This section describes a search over 13 crystals of three elements. The target is a Debye temperature of 169.5 K, with a tolerance of 30.0 K, and each Debye temperature is computed with PET-MAD-S 1.6 in UPET 0.3.1, one candidate at a time. Earlier calculations provide the mean nearest-neighbour distance of every candidate, as summarized in the following table.

| candidate | mean nearest-neighbour distance (Å) |
|---|---|
| MgIn2As (Cm) | 2.76 |
| B2PN (R3m) | 1.69 |
| ZrTaV4 (Pmma) | 2.66 |
| Mg2CdAg3 (P-3m1) | 2.85 |
| Zr2HfN3 (I4/mmm) | 2.26 |
| NbV2C3 (Immm) | 2.11 |
| Ga5AsN4 (I-4m2) | 2.00 |
| ZrPdSi2 (Pmc2_1) | 2.56 |
| GaAl3N4 (Pm) | 1.89 |
| VMoGe4 (Cmmm) | 2.66 |
| Pb2SeS3 (Fmm2) | 2.47 |
| TaNbTe8 (P422) | 2.90 |
| Ga2AsP (R3m) | 2.39 |

In crystals of three elements, as earlier results show, the Debye temperature mostly decreases as the mean nearest-neighbour distance becomes larger. This served as our guide in the search.

For Ga5AsN4, the first candidate, the calculated Debye temperature is 470.1 K. Too high, so we move to a larger mean nearest-neighbour distance. The candidate Ga2AsP has 2.39 Å and gives 364.1 K. The result is above the target. We therefore pick ZrTaV4, whose mean nearest-neighbour distance is larger at 2.66 Å, and obtain 325.3 K. Since the value is too high, the next choice is Mg2CdAg3, with a larger mean nearest-neighbour distance of 2.85 Å. Its result is 239.8 K. To bring the value down, we take TaNbTe8, which has a larger mean nearest-neighbour distance (2.90 Å). This gives 173.7 K. Since this crystal meets the target, we stop here.